### Bi2S3 (single layer): electron affinity against biaxial strain in its plane

Goal: the biaxial strain in its plane where Bi2S3 (single layer)'s electron affinity comes to 5.518 eV, within 0.030 eV. Calculations are done with r2SCAN in VASP. Runs are possible only at -2, -1, 0, +1 and +2 %.

At 0 %, the first run gives 5.246 eV.

Too low, and one run gives no direction. A second run follows at −2 %. It gives 4.953 eV.

A straight line through the last two runs reaches the target at about +1.9 %. The nearest available setting is +2 %. It gives 5.505 eV.

The result is close enough to 5.518 eV. The search ends after three runs.